**Target ionisation energy search in films that contain aluminium**

Sought here is a crystal among 16 films that contain aluminium with an ionisation energy of 5.0 eV, within 0.1 eV. Values come from PBE in Quantum ESPRESSO, one candidate at a time. Geometries come from an earlier relaxation with PBEsol. Listed below is the band gap for each candidate, taken from earlier calculations.

| candidate | crystal structure | film | band gap (eV) |
|---|---|---|---|
| AlB2N3(100) | I-4m2 | 8.1 Å | 1.478 |
| LiAlO2(001) | P4_12_12 | 4.7 Å | 3.537 |
| AlInAsP(11-20) | R3m | 8.1 Å | 1.300 |
| Y2Al8O15(0001) | – | 11 Å, Y at the surface | 0.533 |
| GaAlP2(11-20) | – | 8 Å, P at the surface | 1.295 |
| LaAlH6(11-20) | R-3m | 12.9 Å | 2.310 |
| Al3BiAs2(100) | I-4m2 | 8.3 Å | 0.398 |
| Al2SbAs(11-20) | R3m | 10.5 Å | 0.478 |
| AlGaInN3(010) | Cm | 14.7 Å | 1.266 |
| AlGaInAs3(100) | Imm2 | 8.2 Å | 0.955 |
| Y3Al3Se2O7(11-20) | – | 8 Å, Se at the surface | 2.646 |
| YAlO3(11-20) | – | 8 Å, O at the surface | 4.029 |
| Al7Sb2As5(110) | – | 14 Å, Sb at the surface | 0.281 |
| Al2BN3(10-10) | – | 8 Å, B at the surface | 3.317 |
| InAlN2(11-20) | R3m | 9.9 Å | 0.926 |
| NbAlO4(010) | Pnc2 | 11.5 Å | 3.023 |

Guiding the choice is a trend from earlier results for films that contain aluminium: those with a larger band gap mostly have a higher ionisation energy.

The first candidate is GaAlP2(11-20), and its ionisation energy comes out as 5.6 eV.

Since the result exceeds the target, Y2Al8O15(0001) follows, with a smaller band gap of 0.533 eV, and yields 1.7 eV.

Linear estimate: a band gap near 1.178 eV. The closest remaining candidate is AlGaInN3(010) at 1.266 eV, which yields 5.2 eV.

With the value too high, AlGaInAs3(100) is tried next for its smaller band gap of 0.955 eV. Result: 5.0 eV.

This is the crystal that was looked for. It meets 5.0 eV, and the search needed four runs.